The shear strain between [001] and [110] at which MgO (rock salt) attains a prescribed band gap

We search for the shear strain between [001] and [110] that gives MgO (rock salt) a band gap of 4.774 eV within 0.010 eV. The band gap is calculated with LDA in SIESTA. Only the settings 0, +1.8, +3.6 and +5.4 % are available for calculation.

At 0 %, the first run yields 4.844 eV. At the starting setting, which lies at one end of the range, the value came out too high. All remaining candidates lie on one side of this setting. Of these, +3.6 % was run next. Its result is 4.689 eV. Drawing a straight line through the last two runs gives about +1.6 %. At +1.8 %, the nearest available setting, the result is 4.769 eV. This is within the tolerance. The search is complete.